We search for the biaxial strain in the (11-20) plane that brings the density of Tl9Sb2AsS9 (P3m1) to 6.26 g/cm³. The tolerance is 0.01 g/cm³. All runs use PBE in VASP. Runs are possible only at 0, +1, +2 and +3 %.

We start at 0 %. The result is 6.43 g/cm³. The value so far is too high. We know that stretching a crystal usually lowers its density. This points to +1 % as the next setting. It gives 6.35 g/cm³.

By a linear estimate, the target lies at about +2.1 %. The next run is at +2 %, the nearest available setting. It yields 6.26 g/cm³. This is within the tolerance of the target, 6.26 g/cm³. The search ends here, after three runs.

The following table collects every run, in order of execution.

| strain (%) | density (g/cm³) |
|---|---|
| 0 | 6.43 |
| 1 | 6.35 |
| 2 | 6.26 |